### Search among crystals that contain magnesium for a target minimum direct gap

Runs with mBJ in VASP 6.6.1 are used to find a crystal with a minimum direct gap of 1.5 eV, within 0.2 eV. There are 10 crystals that contain magnesium to choose from, and they are calculated one at a time. The structures used here come from an earlier relaxation with PBEsol.

Each candidate appears below with its known mean atomic mass.

```
candidate      structure  mean atomic mass (u)
MgZnPbS3            P3m1                    66
MgScGaO4             R3m                    29
MgSiO3              C2/m                    20
MgCdCu4Si2Se8         Pm                    67
MgZnO2             P-6m2                    30
Mg4SiPbO8          F-43m                    33
Mg2SeS                Cm                    40
Mg2ZnO3           I4/mmm                    27
MgCu2GeTe4           I-4                    92
Mg3Cd5O8            P3m1                    48
```

The choice of candidates is guided by earlier results. For crystals that contain magnesium, those with a higher mean atomic mass mostly have a smaller minimum direct gap.

Mg2SeS is calculated first. It gives 4.3 eV.

This is above the target. The next crystal is MgCdCu4Si2Se8, whose mean atomic mass of 67 u is higher. It gives 1.4 eV.

This value is close enough to the target. No further crystal is checked.